## Using biaxial strain in the (0001) plane to adjust the Fermi velocity of Ti2O (CdI2 type)

Our task is to find the biaxial strain in the (0001) plane that brings the Fermi velocity of Ti2O (CdI2 type) to 4.043 ×10⁵ m/s, within 0.010 ×10⁵ m/s. Each trial is a calculation with r2SCAN+rVV10, run in VASP. These results rest on structures relaxed with PBEsol, which is another method than the one used here. The available settings are limited to 0, +0.5, +1 and +1.5 %. Other settings cannot be computed.

The search begins at +0.5 %, and this run gives 4.170 ×10⁵ m/s.

We are above the target so far. To learn which way to go, we calculate at 0 % as well, which gives 4.243 ×10⁵ m/s.

From the last two points, a straight line predicts the target at roughly +1.37 %. At +1.5 %, the nearest available setting, we get 4.038 ×10⁵ m/s.

This meets the target of 4.043 ×10⁵ m/s within the tolerance. The search took three runs.